**Matching a wanted electron affinity within films that contain arsenic**

Which of 11 films that contain arsenic has an electron affinity of 4.53 eV, within 0.04 eV? The electron affinity is calculated with r2SCAN in the unnamed code, one candidate at a time. All structures were first relaxed with PBEsol. The calculations here used those structures.

Earlier calculations give the band gap of each candidate. The table lists these values.

| candidate | crystal structure | film | band gap (eV) |
|---|---|---|---|
| Ga2AsP(110) | I-42d | 9.8 Å | 1.09 |
| GaAlAs2(11-20) | R3m | 14.0 Å | 1.09 |
| In2AsP(11-20) | R3m | 8.5 Å | 1.42 |
| Al2InAsP2(11-20) | P3m1 | 10.0 Å | 1.29 |
| MgSnAs2(11-20) | R3m | 8.6 Å | 0.84 |
| AlGa2BAs4(11-20) | P3m1 | 7.7 Å | 1.40 |
| Al3InAs4(010) | Cm | 4.1 Å | 2.28 |
| AlB2AsP2(11-20) | P3m1 | 8.3 Å | 0.20 |
| AlInAs2(11-20) | R3m | 8.3 Å | 1.48 |
| In2AsN(11-20) | R3m | 5.8 Å | 0.43 |
| AlGaIn2As4(010) | Cm | 4.2 Å | 1.90 |

In earlier results for films that contain arsenic, the band gap and the electron affinity mostly move in opposite directions. A larger band gap thus points to a smaller electron affinity. This guides the choice.

AlB2AsP2(11-20) is calculated first. It gives 4.66 eV.

Since the result is too high, In2AsN(11-20) comes next. Its band gap of 0.43 eV is larger. The calculation gives 4.57 eV.

This meets the target of 4.53 eV, so the search ends here.